### Finding the biaxial strain in the (001) plane that gives CsSnI2Br (P4/mmm) a target density

For CsSnI2Br (P4/mmm), I want the biaxial strain in the (001) plane that puts the density at 4.31 g/cm³, within 0.01 g/cm³. The runs use r2SCAN in VASP. My calculations cover -1.5, -0.75, 0, +0.75 and +1.5 % and nothing else.

The run at +1.5 % comes first and gives 4.15 g/cm³. So far the result is too low, and stretching a crystal usually lowers its density. I therefore tried 0 % next and got 4.26 g/cm³. The last two runs, joined by a straight line, point to about −0.68 %. I take −0.75 % as the nearest setting and obtain 4.31 g/cm³. It meets the target of 4.31 g/cm³ within the tolerance, so I made no further runs.

All runs mentioned so far are summarized below, in the order they were done.

```
strain (%)  density (g/cm³)
1.5                    4.15
0                      4.26
−0.75                  4.31
```